We want the density of Ba2TiTaO6 (P4/mmm) to come to 7.686 g/cm³, within 0.010 g/cm³, by changing the biaxial strain in the (001) plane. Calculations with vdW-DF-cx in SIESTA 5.4.2 show when it does. Only the settings -2.25, -1.5, -0.75 and 0 % are available for runs.

We start at −2.25 % and get 7.760 g/cm³. Because stretching a crystal usually lowers its density, a value that is too high points to −0.75 %. That run gives 7.602 g/cm³. A straight line through the last two runs reaches the target at about −1.55 %. The nearest available setting is −1.5 %, which gives 7.680 g/cm³. This meets the target within the tolerance, and the search ends.